For SrZn2P2 (P-3m1), at which pressure does the lattice parameter c come to 6.826 Å within 0.020 Å? This is settled by PBEsol calculations in VASP. We can run at 0, 3, 6 and 12 GPa and at no other settings.

Starting at 0 GPa, the result is 7.020 Å. Current result too high. Physically, pressure usually shortens the lattice parameters. That points towards 3 GPa, which returns 6.920 Å. Drawing a straight line through the last two points puts the target near 5.8 GPa. We run the nearest available setting, 6 GPa, and get 6.833 Å. That is near enough to 6.826 Å. Search finished after three runs.